For MgCl2 (R-3m), we search for the biaxial strain in the (0001) plane that brings the mean nearest-neighbour distance to 2.5261 Å. A result within 0.0020 Å counts as a match. The method is PBE+D3(BJ), and the program is SIESTA. The runs are limited to -1.2, 0, +1.2 and +2.4 %.

At 0 %, the first run gives 2.5206 Å. The value so far is too low. We know that stretching a crystal usually moves its atoms apart. So the next run used +2.4 %. It gave 2.5453 Å. The target falls between the runs at 0 % and +2.4 %. The next run is at +1.2 %, in between. It gives 2.5328 Å. 0 % and +1.2 % are neighbouring settings. Their results enclose the target of 2.5261 Å. Still, both miss the tolerance. The nearer result is for 0 %, at 2.5206 Å. A straight line between them meets the target at about +0.5 %.